# Progress on finding the biaxial strain in the (0001) plane that gives AlGa2InO6 (R3) the wanted minimum direct gap

Our aim was to locate the biaxial strain in the (0001) plane at which AlGa2InO6 (R3) has a minimum direct gap of 3.09 eV, allowing a deviation of 0.01 eV, and we did this through a series of r2SCAN+D3(BJ) calculations in GPAW 26.7.0. All calculations start from structures that had previously been relaxed with PBE. Only the settings -1, -0.5, 0, +0.5 and +1 % were available for runs, and no values between them have been computed.

At 0 %, the first calculation returned 3.16 eV. The result lay too high. To learn which way to move, we ran a second calculation at +1 %, giving 3.02 eV. From a linear estimate based on the last two runs we expected the target at about +0.50 %, so we ran at +0.5 %, the closest setting available, and obtained 3.09 eV. The result matches the target of 3.09 eV within the tolerance, and with three runs made the search was finished.

For reference, every run mentioned above is collected in the following table in the order it was carried out.

| strain (%) | minimum direct gap (eV) |
|---|---|
| 0 | 3.16 |
| 1 | 3.02 |
| 0.5 | 3.09 |